**Searching crystals of space group P-3m1 for a chosen elastic constant C12**

The task is to find, among 10 crystals of space group P-3m1, one with an elastic constant C12 of 55 GPa, give or take 2 GPa. Each candidate is calculated in turn with rev-vdW-DF2 in VASP.

The volume per atom of every candidate is known from previous calculations. Here they are.

| candidate | volume per atom (Å³) |
|---|---|
| Sr2MgS3 | 23.7 |
| TiSeS | 20.0 |
| Mg3ZnI8 | 33.6 |
| ReSeS | 18.5 |
| HfSeS | 23.4 |
| TaPtSe4 | 22.2 |
| Mg3H4O5 | 8.3 |
| Zr2SeS3 | 23.2 |
| MnH2O2 | 8.8 |
| ZrSeS | 23.8 |

For crystals of space group P-3m1, the volume per atom and the elastic constant C12 tend to move in opposite directions. Earlier results show that a larger volume per atom mostly means a lower elastic constant C12. The search follows that hint.

The first calculation is for ZrSeS. It yields 23 GPa.

This is below the target. A candidate with a smaller volume per atom should help, and Mg3H4O5 has one, at 8.3 Å³. Its result is 56 GPa.

This crystal is the one the search was looking for.